The aim is a density of 4.000 g/cm³ for ZnS (zinc blende), within 0.007 g/cm³, by changing the biaxial strain in the (001) plane. Each setting was calculated with PBE, using CP2K 2026.2. Keep in mind that we can only run the calculations at -1.5, 0, +1.5 and +3 %, so the answer has to be one of those settings.

I started at +1.5 %, which gives 3.948 g/cm³. The current result is too low, and stretching a crystal usually lowers its density. Putting those two together, the next setting to try was −1.5 %. It gave 4.049 g/cm³. A linear estimate from the last two runs suggests 0.0 %. I ran the nearest available setting, 0 %, and got 3.996 g/cm³. This is close enough to the target of 4.000 g/cm³, and the search ends after three runs.